Identifying a crystal with a prescribed ionisation energy among sheets that contain chlorine

We searched among 12 sheets that contain chlorine for one with an ionisation energy of 5.51 eV, within 0.08 eV, calculating the ionisation energy with rev-vdW-DF2 in VASP 6.6.1 for one candidate at a time.

Values of the band gap for all candidates are available from earlier calculations and are listed below.

\begin{tabular}{lrr}
\hline
candidate & form & band gap (eV) \\
\hline
Ge2NCl & 2 layers & 0.914 \\
Ag2ReCl6 & single layer & 0.656 \\
AlCl3 & 2 layers & 5.272 \\
CoIrCl6 & single layer & 1.054 \\
CrClO & 2 layers & 0.628 \\
BiClO & single layer & 2.752 \\
MoCl3 & 2 layers & 0.389 \\
CdSiCl6 & single layer & 3.720 \\
PbHClO & single layer & 3.405 \\
ZrNCl & single layer & 1.912 \\
ScFeCl6 & 2 layers & 0.610 \\
AgPb4ClO4 & 2 layers & 2.546 \\
\hline
\end{tabular}

The choice of candidates was guided by earlier results for sheets that contain chlorine, in which a larger band gap mostly goes together with a higher ionisation energy.

The search started with ScFeCl6, whose ionisation energy comes out as 7.51 eV. The value exceeds the target, and we therefore selected MoCl3, whose band gap of 0.389 eV is smaller. Its calculation gives 5.46 eV. The crystal thus meets the target of 5.51 eV within the tolerance and is the one the search was aimed at.